The aim of this search is the pressure that brings the lattice parameter b of Si5C7 (Amm2) to 2.8021 Å within 0.0006 Å. All runs use LDA in CP2K. I have set up calculations at 0, 0.5, 1, 1.5 and 2 GPa only. Settings between these values are not possible.

At 1.5 GPa I get 2.7923 Å. The value so far was too low. Since pressure usually shortens the lattice parameters, I moved to 1 GPa, on the side this points to, and obtained 2.7955 Å. Fitting a line to the last two runs puts the target at about −0.03 GPa, so I went to 0 GPa as the nearest setting. It gives 2.8022 Å. This result lies within the tolerance, and I ended the search at this point.